# Tuning the lattice parameter a of CuAu2Sn3 (R-3c) by pressure

At what pressure is the lattice parameter a of CuAu2Sn3 (R-3c) equal to 7.31 Å, within 0.01 Å? PBEsol calculations in GPAW 26.7.0 give the answer. Runs are possible only at the following settings: 0, 1.5, 3 and 4.5 GPa.

The first run, at 1.5 GPa, gives 7.38 Å. So far the result is too high. Because pressure usually shortens the lattice parameters, the search moves to 3 GPa, which gives 7.34 Å. By a straight line through the last two points, the target lies at about 4.1 GPa. 4.5 GPa is the nearest setting and gives 7.31 Å. Close enough to the target. Search finished after three runs.